# CaC2 (I4/mmm): strain along [110] under uniaxial stress required for a target volume per atom

At what strain along [110] under uniaxial stress does the volume per atom of CaC2 (I4/mmm) come to 15.472 Å³, within 0.009 Å³? This is settled by calculations with PBEsol in VASP 6.6.1. Runs could be performed at 0, +0.5, +1 and +1.5 % and at no other settings.

The first run, at +1.5 %, gives 15.649 Å³. Since stretching a crystal usually gives it more volume and the present value is too high, +0.5 % is the natural next setting. It yields 15.532 Å³. Drawn through the last two runs, a straight line meets the target at about −0.01 %. The next run is at 0 %, the nearest setting, and gives 15.473 Å³. The result meets the target of 15.472 Å³ within the tolerance, so the search stops here.